**Selection among crystals that contain sulfur by elastic constant C11**

Candidates are calculated one after another until one has an elastic constant C11 of 58.28 GPa, within 1.00 GPa. The pool holds 9 crystals that contain sulfur. The method is PBE in VASP. Each candidate has a mean nearest-neighbour distance from earlier calculations. These values are collected in the table.

| candidate | structure | mean nearest-neighbour distance (Å) |
|---|---|---|
| Mg2SeS | P-4m2 | 2.507 |
| ZnBeS2 | P3m1 | 2.176 |
| Cd3Hg2Se2S3 | R3m | 2.602 |
| ScGaAu2S4 | P-3m1 | 2.356 |
| KLiS | P6_3/mmc | 2.729 |
| MgCd3Te2S2 | P3m1 | 2.633 |
| Mg2ZnS3 | P3m1 | 2.408 |
| Hg4TeSe2S | P3m1 | 2.694 |
| AgSbS2 | R3m | 2.582 |

Earlier results for crystals that contain sulfur show a trend. Those with a larger mean nearest-neighbour distance mostly have a lower elastic constant C11. This guides the choice of candidate. The search starts with ScGaAu2S4. The result is 76.73 GPa. The value is too high. The search moves to a larger mean nearest-neighbour distance. For Mg2SeS, with 2.507 Å, the result is 80.47 GPa. The step to Mg2SeS went the wrong way. The rule of thumb does not always hold. The mean nearest-neighbour distance is one factor among others. We are above the target. So we look for a larger mean nearest-neighbour distance. Hg4TeSe2S, at 2.694 Å, gives 58.42 GPa. With this result the search is complete after three runs. This crystal is the answer.